We ask which of 13 films that contain niobium has a density of states near the Fermi level of 1.203 states/eV per atom, within 0.020 states/eV per atom, and calculate the density of states near the Fermi level one candidate at a time with PBE in the unnamed code. Each candidate already has a calculated mean nearest-neighbour distance, shown in the table.

\begin{tabular}{lrrr}
\hline
candidate & crystal structure & film & mean nearest-neighbour distance (Å) \\
\hline
TiNbGe4(010) & Amm2 & 3.7 Å & 2.6205 \\
NbMoAs2(10-10) & P-3m1 & 8.6 Å & 2.5102 \\
HfTaNb2N4(11-20) & P3m1 & 6.0 Å & 2.0800 \\
TaNb2N3(10-10) & – & 8 Å, Ta at the surface & 2.1484 \\
TaNb5N6(10-10) & P-62m & 4.4 Å & 2.1173 \\
Ta9Nb2(111) & – & 10 Å, Nb at the surface & 2.7462 \\
Nb2AsP(010) & Imm2 & 5.1 Å & 2.5185 \\
NbAl5(10-10) & P6\_322 & 4.3 Å & 2.7066 \\
NbFe6Ge6(10-11) & P6/mmm & 7.7 Å & 2.4720 \\
HfNbAl6(010) & C2/m & 5.8 Å & 2.7160 \\
TaNb2CN2(010) & Imm2 & 8.8 Å & 2.1477 \\
ZrHfNbN3(11-20) & P3m1 & 8.0 Å & 2.1308 \\
TiNbInC(11-20) & P-6m2 & 6.3 Å & 2.2967 \\
\hline
\end{tabular}

Earlier results for films that contain niobium show that those with a larger mean nearest-neighbour distance mostly have a higher density of states near the Fermi level. This guides the choice of candidates.

1. The first candidate is Nb2AsP(010), and its density of states near the Fermi level comes out as 0.934 states/eV per atom.
2. Since the value lies below the target, we choose a larger mean nearest-neighbour distance and calculate Ta9Nb2(111) (2.7462 Å), which gives 1.214 states/eV per atom.

This crystal is the one the search looks for, so it ends here.